Which of 11 point defects in crystals that contain barium has a substitution energy of 6.66 eV, within 0.30 eV? We calculated the substitution energy for one candidate at a time with r2SCAN in VASP. Previous calculations provide the change in volume per atom for every candidate, listed below.

```
candidate  crystal structure                      defect  change in volume (%)
Ba2MgWO6               Fm-3m  Sb-doped, cell of 40 atoms                  3.90
BaAgBi              P6_3/mmc  Rb-doped, cell of 24 atoms                  0.90
BaY2O4                spinel  Cs-doped, cell of 56 atoms                  0.85
BaMg2Bi2               P-3m1  Sb-doped, cell of 30 atoms                 -0.42
BaSi2                 P6/mmm  Ca-doped, cell of 36 atoms                 -1.35
BaScGeH                P-6m2  Cs-doped, cell of 32 atoms                  0.33
Ba3SnO                 Pm-3m  Ge-doped, cell of 35 atoms                 -0.73
BaAg2SnS4               I222  Fe-doped, cell of 32 atoms                 -2.93
BaO                NiAs type  Rb-doped, cell of 36 atoms                  0.49
Ba2TiSnO6              Fm-3m  In-doped, cell of 40 atoms                  1.18
BaCd11              I4_1/amd  Ag-doped, cell of 24 atoms                 -0.82
```

Among earlier results for point defects in crystals that contain barium, those with a larger change in volume per atom mostly have a higher substitution energy, which guides the choice here. Starting with Ag-doped BaCd11, we obtain 0.07 eV. Since the value falls short, we chose In-doped Ba2TiSnO6, with a larger change in volume per atom of 1.18 %, and obtained 2.04 eV. That is too low, so next is a crystal with a larger change in volume per atom: Sb-doped Ba2MgWO6, at 3.90 %. It gives 7.13 eV. No crystal was found. On the evidence gathered and the rule steering the search, the change in volume per atom ought to lie between 1.18 % and 3.90 %, and no untried candidate has a change in volume per atom in that range. The best result was Sb-doped Ba2MgWO6's, at 7.13 eV.